Search over pressure for a target lattice parameter a of SnPbO3 (cubic perovskite)

We look for the pressure that brings the lattice parameter a of SnPbO3 (cubic perovskite) to 4.0510 Å, to within 0.0040 Å, with r2SCAN calculations run in VASP. The available settings are 0, 2.5, 5 and 7.5 GPa, and no others.

The first run, at 0 GPa, gives 4.0809 Å. The value so far is too high. Since pressure usually shortens the lattice parameters, the next setting is 2.5 GPa, which gives 4.0617 Å. A straight line through the last two runs reaches the target near 3.9 GPa. The nearest available setting is 5 GPa, which gives 4.0439 Å. Result: no suitable setting. The target 4.0510 Å falls between the results of the adjacent settings 2.5 GPa and 5 GPa, both outside the tolerance. Best is 5 GPa, with 4.0439 Å, and a linear estimate gives about 4.0 GPa.